We searched for the share of Bi replaced by Sb that brought the density of BiI3 (R-3) to 5.518 g/cm³, to within 0.030 g/cm³, using PET-OMat-S+D3(BJ) calculations in UPET. Only a fixed set of settings was available for the simulations: 0, 25, 50, 75 and 100 %.

The search began at 25 %, which gave 5.656 g/cm³. That was too high, and a single run could not show which way to go, so a second run followed at 50 %. It gave 5.499 g/cm³. This matched 5.518 g/cm³ closely enough, and the search was complete.